At which biaxial strain in the (001) plane does the volume per atom of La2Bi (I4/mmm) reach 33.009 Å³, within 0.050 Å³? To answer this, we ran PBEsol calculations in VASP. Keep in mind that results exist only at 0, +0.75, +1.5 and +2.25 %.

We start at 0 %, which gives 32.702 Å³. So far the result is too low. We know that stretching a crystal usually gives it more volume, so the search moves to +0.75 %. That run gives 33.038 Å³. This is close enough to the target of 33.009 Å³, and the search ends after two runs. An interpolation between the runs puts the exact value of 33.009 Å³ at about +0.685 %.